This section identifies which of 12 films with (11-20) faces reaches a surface energy of 1.611 J/m² to within 0.060 J/m². Each candidate is calculated in turn with SevenNet-l3i5 in SevenNet 0.13.0.

For each candidate, the mean nearest-neighbour distance from earlier calculations is given below.

| candidate | crystal structure | film | mean nearest-neighbour distance (Å) |
|---|---|---|---|
| MoN(11-20) | WC type | 8.6 Å | 2.1197 |
| Cs2O(11-20) | R-3m | 10.7 Å | 2.6891 |
| TiSiC2(11-20) | P3m1 | 6.5 Å | 1.8651 |
| CrAgSe2(11-20) | R3m | 7.5 Å | 2.4713 |
| RbScO2(11-20) | P6_3/mmc | 4.9 Å | 2.1980 |
| FeNiPt(11-20) | P3m1 | 6.7 Å | 2.3639 |
| Al4CoRu(11-20) | R-3m | 8.1 Å | 2.4077 |
| Al4C3(11-20) | R-3m | 6.7 Å | 1.9529 |
| CaCd2P2(11-20) | P-3m1 | 8.5 Å | 2.6618 |
| Pb4SeS3(11-20) | R-3m | 4.3 Å | 2.7471 |
| AlIn2As3(11-20) | P3m1 | 8.5 Å | 2.5687 |
| FePd(11-20) | R-3m | 4.0 Å | 2.4294 |

Among films with (11-20) faces, a larger mean nearest-neighbour distance mostly goes with a lower surface energy, according to earlier results. The search uses this trend.

We start with Al4C3(11-20), which gives 1.748 J/m².

Since the result exceeds the target, the next candidate has a larger mean nearest-neighbour distance. This is MoN(11-20) (2.1197 Å), which gives 1.632 J/m².

The search is thus complete after two runs, with this crystal as the result.